## Search over biaxial strain in the (110) plane for a target density in Sr2NbFeO6 (P4/mmm)

We want to know the biaxial strain in the (110) plane at which Sr2NbFeO6 (P4/mmm) has a density of 5.385 g/cm³, to within 0.020 g/cm³. The runs below were done with PBEsol in Quantum ESPRESSO. Results can be looked up for the settings 0, +1.5, +3 and +4.5 %, but not for any intermediate setting.

The search begins with a run at 0 %. The result is 5.712 g/cm³. Given that the value is too high and that stretching a crystal usually lowers its density, the appropriate next setting is +3 %. It yields 5.487 g/cm³. A straight line through the last two runs reaches the target at about +4.4 %. The nearest setting available is +4.5 %, which gives 5.380 g/cm³. Since this is within the tolerance, the search is complete.

The runs described so far are summarised below, in the order in which they were made.

| strain (%) | density (g/cm³) |
|---|---|
| 0 | 5.712 |
| 3 | 5.487 |
| 4.5 | 5.380 |